Sought is the pressure at which InBN2 (P-4m2) has a mean nearest-neighbour distance of 1.774 Å, within 0.001 Å. Calculations with PET-MAD-S 1.6 in UPET 0.3.1 are used. Only 0, 1.5, 3 and 4.5 GPa are supported as settings for new runs.

Starting at 0 GPa, the result is 1.778 Å.

It is known that pressure usually brings the atoms closer together. With the current value too high, 3 GPa was therefore chosen next, and 1.770 Å was obtained.

Linear estimation from the last two runs gives about 1.5 GPa. The run is made at 1.5 GPa, the closest available, with the result 1.774 Å.

Since the target is reached within the tolerance, the search is complete.